Which share of Ga replaced by Al gives YGa2InO6 (R3) a band gap of 3.286 eV? The tolerance is 0.060 eV. Runs with r2SCAN in GPAW settle this. These calculations start from structures relaxed with PBEsol. Each run must use one of the settings 0, 25, 50, 75 and 100 %.

The first run, at 100 %, gives 4.157 eV. The first setting tried was the outermost one available. The value it produced was too high. Only one direction is left open. The next run uses 50 % and returns 3.694 eV. A straight line through the two latest points reaches the target at roughly 6 %. The setting 0 % comes closest. The run there gives 3.033 eV. A straight line through the last two runs reaches the target at about 19 %. The nearest available setting is 25 %. It gives 3.311 eV. The result matches the target of 3.286 eV within the tolerance. The search stops after four runs.